## Selecting from films with (11-20) faces a crystal with a required ionisation energy

Out of 9 films with (11-20) faces, I looked for one with an ionisation energy of 4.80 eV, within 0.08 eV. Each candidate was calculated in turn using HSE06 in VASP. Before these calculations, the structures were relaxed using a different method, PBE. The following table shows the band gap of each candidate, which was obtained in earlier calculations.

| candidate | crystal structure | film | band gap (eV) |
|---|---|---|---|
| Mg2ZnCdO4(11-20) | P3m1 | 8.4 Å | 2.98 |
| Mg5Se2S3(11-20) | R3m | 4.1 Å | 3.89 |
| ZnO(11-20) | wurtzite | 9.9 Å | 2.83 |
| Al2CS(11-20) | R3m | 5.2 Å | 0.76 |
| ZnCdHgSe3(11-20) | P3m1 | 6.4 Å | 2.07 |
| AlIn2As3(11-20) | P3m1 | 8.5 Å | 1.72 |
| Ca2TeSe(11-20) | R-3m | 6.5 Å | 1.79 |
| MgCdTe2(11-20) | R3m | 9.3 Å | 2.63 |
| ScAgS2(11-20) | R3m | 3.8 Å | 3.09 |

Earlier results for films with (11-20) faces show that those with a larger band gap mostly have a higher ionisation energy, and this was used to guide the choice of candidates.

The first candidate is ZnO(11-20), and its ionisation energy comes out as 7.24 eV. The value is above the target, so the next candidate has a smaller band gap. This is AlIn2As3(11-20) (1.72 eV), which gives 5.50 eV. Since the result is too high, I moved to Al2CS(11-20), whose band gap is smaller at 0.76 eV, and this gives 4.85 eV. As this falls within the tolerance, this crystal is the one sought, and no further crystals were examined.